Which of 8 crystals of space group I4/mmm has an effective hole mass of 1.153 mₑ, to within 0.030 mₑ? We calculate the effective hole mass for one candidate at a time, using r2SCAN+rVV10 in the unnamed plane-wave code. For each candidate, the band gap has been calculated before, and we gather these values in the table below.

\begin{tabular}{lr}
\hline
candidate & band gap (eV) \\
\hline
Ba3Lu2O6 & 2.674 \\
TaNbAl2Pb4O12 & 1.451 \\
Pb3TeS2 & 0.399 \\
Li5BrCl4 & 6.646 \\
Y7ScIn4N12 & 0.556 \\
Li2Nb2PbO7 & 1.990 \\
Zr2Pb3O7 & 2.422 \\
ZnPb2F6 & 4.023 \\
\hline
\end{tabular}

Among crystals of space group I4/mmm, earlier results show that a larger band gap mostly goes with a larger effective hole mass. This trend helps us decide which candidate to try next.

For TaNbAl2Pb4O12, our first candidate, the result is 0.481 mₑ. That falls short, so we pick a candidate with a larger band gap, namely ZnPb2F6 (4.023 eV), which yields 1.163 mₑ. We have therefore found the crystal we were looking for, after two runs in total.